This search looks for a transverse speed of sound of 2.1 km/s, within 0.1 km/s, among 12 crystals that contain bromine, calculating one candidate at a time with PET-OMAD-S in UPET 0.3.1.

For guidance, the mean atomic mass of each candidate is given here.

| candidate | structure | mean atomic mass (u) |
|---|---|---|
| BaSr3Br2N2 | Pm | 73.5 |
| CuBr | wurtzite | 71.7 |
| Cs2InAgBr3Cl3 | Cmmm | 83.5 |
| CsCdIBr2 | P4/mmm | 106.4 |
| Rb2IBr | P4/mmm | 94.4 |
| TlBr | rock salt | 142.1 |
| Zn2CdHgP2BrCl | Cm | 77.6 |
| Ca2AsBr | R-3m | 58.7 |
| CaBr2 | Pnnm | 66.6 |
| Ag5Br2Cl3 | Immm | 80.6 |
| RbK3Br4 | Pm-3m | 65.3 |
| SrBrF | P4/nmm | 62.2 |

In earlier results for crystals that contain bromine, those with a higher mean atomic mass mostly have a lower transverse speed of sound. The choice of candidate follows this trend. The first run, on Rb2IBr, yields 1.3 km/s. The value falls short of the target, which points to a lower mean atomic mass. SrBrF, with 62.2 u, gives 2.2 km/s. This crystal fits the target, and no further candidates are needed.